Among 13 crystals that contain manganese, one is to be found whose maximum atomic spin moment equals 2.60 μB within a tolerance of 0.10 μB. The candidates are calculated one after another, with PW91 in GPAW. The following values of the volume per atom are available from earlier calculations.

| candidate | structure | volume per atom (Å³) |
|---|---|---|
| MnGa | P4/mmm | 13.49 |
| MnInCu2 | Heusler | 14.92 |
| NbMnRu2 | Heusler | 14.84 |
| MnPd | CsCl type | 14.99 |
| MnRh2Sn | Heusler | 15.65 |
| Mn2AlW | Heusler | 12.83 |
| NbMn2Al | Heusler | 13.48 |
| MnZn | CsCl type | 13.32 |
| MnNi2Ge | Heusler | 12.25 |
| MnNi3 | Cu3Au type | 11.32 |
| Mn2SeS | P3m1 | 24.05 |
| MnInNi2 | Heusler | 13.85 |
| MnZnBe4 | F-43m | 9.55 |

For crystals that contain manganese, earlier results indicate that the maximum atomic spin moment is mostly larger where the volume per atom is larger. This trend is used in choosing the next candidate.

A first calculation is made for MnInCu2, giving 3.55 μB. Since the result exceeds the target, the next candidate should have a smaller volume per atom. MnNi2Ge is chosen (12.25 Å³), and 3.32 μB is obtained. The value lies above the target. A candidate with a smaller volume per atom is therefore needed, and MnZnBe4, with 9.55 Å³, is calculated, giving 2.55 μB. The search is concluded here, as this crystal gives the required value.